WMo (Cmmm): locating a target mean nearest-neighbour distance as a function of biaxial strain in the (001) plane

A target mean nearest-neighbour distance of 2.6514 Å for WMo (Cmmm), within 0.0060 Å, is approached by varying the biaxial strain in the (001) plane, with each run computed using revTPSS in VASP. The search was confined to the discrete settings -4.5, -3, -1.5 and 0 %.

At 0 %, a value of 2.7304 Å is obtained. Because stretching a crystal usually moves its atoms apart and the current value was too high, -3 % was chosen for the next run, giving 2.6484 Å. The result falls within the tolerance, and the search was terminated at this point.